# Control of the biaxial strain in the (001) plane to set the minimum direct gap of MgZnS2 (P-4m2)

Calculations with vdW-DF3-opt2 (Quantum ESPRESSO 7.5) are used to find the biaxial strain in the (001) plane that brings the minimum direct gap of MgZnS2 (P-4m2) to 2.431 eV, within 0.007 eV. Calculations are available only at the following settings: -0.75, 0, +0.75 and +1.5 %.

An initial run at -0.75 % gives 2.498 eV. An extreme setting was tried first. Its result was too high, which leaves only the settings on one side of it. Of these, 0 % is run next and gives 2.486 eV. The last step moved toward the target but not far enough. The next run, at +0.75 %, gives 2.428 eV. The target is met at +0.75 % with 2.428 eV, after three runs in total. By interpolation, the setting for a value of exactly 2.431 eV is approximately +0.711 %.